**Search over biaxial strain in the (001) plane for a target mean nearest-neighbour distance of Mg2TiO4 (Imma)**

The question addressed is at which biaxial strain in the (001) plane the mean nearest-neighbour distance of Mg2TiO4 (Imma) reaches 1.976 Å, within 0.001 Å. This is answered by PET-MAD-S 1.6 calculations in UPET. Calculations can be carried out only at the following settings: -1.5, 0, +1.5 and +3 %.

A first run was made at 0 %, giving 1.970 Å. It is known that stretching a crystal usually moves its atoms apart. As the current value is too low, +1.5 % is chosen for the next run, and a value of 1.976 Å is obtained. The result lies within the tolerance of the target, and no further runs are made. In total, two runs were required.